Using GPAW 26.7.0 and PBEsol, the minimum direct gap of 12 films with (100) faces that contain sulfur is calculated one candidate at a time until a value of 1.18 eV within 0.05 eV is found. Values of mean nearest-neighbour distance from earlier calculations are available for all candidates. They are given below.

\begin{tabular}{lrrr}
\hline
candidate & crystal structure & film & mean nearest-neighbour distance (Å) \\
\hline
In2TeS(100) & Pmn2\_1 & 4.2 Å & 2.65 \\
Zn2CdSeS2(100) & I-4m2 & 7.9 Å & 2.34 \\
GaInS2(100) & Pmn2\_1 & 7.6 Å & 2.40 \\
Zn3SeS2(100) & Imm2 & 7.7 Å & 2.29 \\
GePbSeS(100) & Pmn2\_1 & 10.2 Å & 2.59 \\
TlS(100) & I4/mcm & 3.8 Å & 2.70 \\
ZnCd4Se3S2(100) & Imm2 & 4.2 Å & 2.41 \\
NaBiS2(100) & Fdd2 & 9.9 Å & 2.68 \\
CuAgS(100) & Cmcm & 5.8 Å & 2.26 \\
MgHg2SeS2(100) & I-4m2 & 4.2 Å & 2.45 \\
Zn3TeSeS(100) & Imm2 & 8.1 Å & 2.38 \\
Pb6TeSe2S3(100) & C2/m & 12.8 Å & 2.82 \\
\hline
\end{tabular}

Among films with (100) faces that contain sulfur, a larger mean nearest-neighbour distance has mostly gone with a smaller minimum direct gap in earlier results. The choice of candidate is guided by this. The first candidate is CuAgS(100), with a calculated minimum direct gap of 1.62 eV. A larger mean nearest-neighbour distance is sought because the last value is too high. The candidate ZnCd4Se3S2(100) (2.41 Å) is taken and gives 2.07 eV. For ZnCd4Se3S2(100), the result departs from the target, against the expected tendency. This shows that more than the mean nearest-neighbour distance is involved. The search proceeds. With the result too high, TlS(100) is calculated next, as its mean nearest-neighbour distance of 2.70 Å is larger. The value obtained is 1.23 eV. This crystal is therefore the one sought, and the search ends after three runs.